Which of 14 crystals that contain selenium reaches a band gap of 0.972 eV within 0.050 eV? I address this with PBE calculations in VASP 6.6.1, one candidate after another.

For guidance, the table below gives the known mean atomic mass of each candidate.

| candidate | mean atomic mass (u) |
|---|---|
| MoTeSe6 (Pmm2) | 87.2 |
| Sn2Pb2TeSe2S (P4/mmm) | 121.2 |
| Cd3Te2Se (P-3m1) | 111.9 |
| Ge4SnSe5 (R-3m) | 80.4 |
| InAgSeO (I2_12_12_1) | 79.4 |
| GePb3Se4 (P4/mmm) | 126.3 |
| Mg2GeSe4 (I-4) | 62.4 |
| Li2Se3C (C2/m) | 43.8 |
| Hg2TeSe (P-4m2) | 151.9 |
| Mg2GeSe3 (P-3m1) | 59.7 |
| Mg2Cd2TeSe3 (Pmm2) | 79.7 |
| Tl3SeS2N (Cm) | 110.0 |
| Zn3Se2S (Imm2) | 64.4 |
| Mg4Cd2Te3Se2S (Cm) | 74.6 |

Among crystals that contain selenium, a higher mean atomic mass has mostly gone with a smaller band gap in earlier results, and I rely on this to choose among the candidates. For the first candidate, Cd3Te2Se, the calculation gives 0.000 eV. Since the value is too low, the next candidate should have a lower mean atomic mass. I take Mg2GeSe3 (59.7 u), which yields 0.949 eV. This crystal is the one sought, as its value is close enough to 0.972 eV to meet the tolerance.